### Finding the right strain along [010] under uniaxial stress for a chosen minimum direct gap in TaNbO5 (C2/m)

We look for the strain along [010] under uniaxial stress that gives TaNbO5 (C2/m) a minimum direct gap of 1.95 eV, within 0.01 eV. Each run is a PBE calculation in Quantum ESPRESSO 7.5. Runs were possible at a fixed set of settings only. These were -2, -1, 0, +1 and +2 %.

At 0 %, the calculation gives 2.05 eV.

The result is above the target. We need a second point to learn the direction. At +2 %, we get 1.94 eV.

This is close enough to the target of 1.95 eV. The search stops after two runs.

An interpolation between the runs puts the exact value of 1.95 eV at about +1.82 %.